We have 11 point defects in crystals that contain gallium and want one with a defect formation energy of 2.367 eV, give or take 0.200 eV. The defect formation energy is obtained from PBE calculations in VASP, for one candidate after another.

Earlier calculations give the following values of outward shift of the neighbours for the candidates.

| candidate | crystal structure | defect | mean outward shift of neighbours (Å) |
|---|---|---|---|
| MgGaInO4 | R3m | Ga vacancy, cell of 27 atoms | 0.151 |
| Al2Ga3InP3N3 | P31m | N vacancy, cell of 35 atoms | 0.013 |
| Ga3SbS4 | I4/mmm | S-on-Ga antisite (site 1 of 2), cell of 32 atoms | 0.159 |
| Ga2InBi3 | P3m1 | Bi vacancy (next to 4 Ga), cell of 23 atoms | −0.075 |
| GaIn2BiO6 | R3 | In vacancy (site 1 of 2), cell of 29 atoms | 0.192 |
| GaAs | zinc blende | As vacancy, cell of 31 atoms | −0.220 |
| AlGa4InN6 | P3m1 | Ga vacancy (site 1 of 4), cell of 35 atoms | 0.269 |
| AlGa2As2P | Imm2 | P-on-Ga antisite, cell of 30 atoms | 0.050 |
| MgGa4CdO8 | F-43m | Cd-on-Ga antisite, cell of 28 atoms | 0.189 |
| GaF3 | R-3c | Ga vacancy, cell of 31 atoms | −0.009 |
| AlGaB4N6 | P3m1 | N vacancy (site 3 of 6), cell of 47 atoms | 0.318 |

Earlier results for point defects in crystals that contain gallium show that those with a larger outward shift of the neighbours mostly have a higher defect formation energy. This guides the choice of the next candidate.

The first candidate is the Cd-on-Ga antisite in MgGa4CdO8, with a defect formation energy of 3.901 eV.

The value exceeds the target, so we turn to a crystal with a smaller outward shift of the neighbours. For the P-on-Ga antisite in AlGa2As2P, at 0.050 Å, the result is 2.439 eV.

That matches 2.367 eV within the tolerance, so this crystal is the one sought, found after two runs.